Calculations with r2SCAN (VASP 6.6.1) were used to establish which biaxial strain in the (10-10) plane brings the in-plane stress of Mg2TiSiO6 (R3) to 3.00 GPa, with a tolerance of 0.60 GPa. Runs are restricted to -1.6, -0.8, +0.8 and +1.6 %.

Starting at -1.6 %, the calculation yields -6.12 GPa. It is known that more stretching needs more tensile stress. With the current value too low, +0.8 % is chosen next and yields 2.85 GPa. The result meets the target of 3.00 GPa within the tolerance, which ends the search.